The target is a uniaxial stress of 4.43 GPa for La3NbO7 (Cmcm), within 0.40 GPa. I varied the strain along [100] under uniaxial stress and calculated each setting with r2SCAN in VASP. The settings available to me are -2.4, -1.2, +1.2 and +2.4 %, and nothing in between.

Starting at -2.4 %, I got -4.20 GPa. Right now the value is too low. Since more stretching needs more tensile stress, I moved to +1.2 %. The value there is 2.14 GPa. Drawing a straight line through the last two points puts the target near +2.5 %. The nearest setting I can use is +2.4 %. It gives 4.30 GPa. This is close enough to 4.43 GPa. The search ends after three runs.